We calculate the effective hole mass of H4SeC7 (Pbca) with N12 in VASP 6.6.1 at several values of the pressure until it equals 1.49 mₑ within 0.04 mₑ. Before these calculations, the structures were relaxed using HSE06+D3. Only the settings 0, 1, 2 and 4 GPa are available for runs.

Start at 0 GPa, which gives 1.88 mₑ. Since the first run, at an end setting, already gave a value that is too high, only one side is left. Next: 1 GPa, giving 1.49 mₑ. This is within the tolerance of the target, so the search ends.